Target volume per atom for Si3SnO8 (C2/m): search over the pressure

The aim is to find the pressure at which Si3SnO8 (C2/m) has a volume per atom of 8.550 Å³, to within 0.010 Å³. Calculations use PET-OMAD-S in UPET 0.3.1. The available settings are 0, 3, 6 and 9 GPa. No other settings can be run.

We start at 0 GPa. The result is 8.837 Å³. The last result is too high, and pressure lowers the volume per atom. The next setting is 3 GPa. It yields 8.735 Å³.

Drawing a straight line through the last two results gives about 8.4 GPa. At 9 GPa, the nearest setting, the result is 8.551 Å³. The result meets the target of 8.550 Å³ within the tolerance. The search ends after three runs.